The question was at which biaxial strain in the (001) plane the density of Li2AlGaO4 (C2/m) reached 4.254 g/cm³, within 0.009 g/cm³. We answered it with PET-MAD-S 1.6 calculations in UPET 0.3.1. We could run the calculations at 0, +1, +2 and +3 % and at no other settings.

At 0 %, the first run gave 4.313 g/cm³. Stretching a crystal usually lowers its density. The value so far was too high, so this fixed the side to search. We ran +2 % and obtained 4.191 g/cm³.

A linear estimate put the target at about +1.0 %. The next run used +1 %, the nearest setting. Result: 4.251 g/cm³. This was within the tolerance. The search stopped.

All runs described above are collected here, in the order in which they were done.

| strain (%) | density (g/cm³) |
|---|---|
| 0 | 4.313 |
| 2 | 4.191 |
| 1 | 4.251 |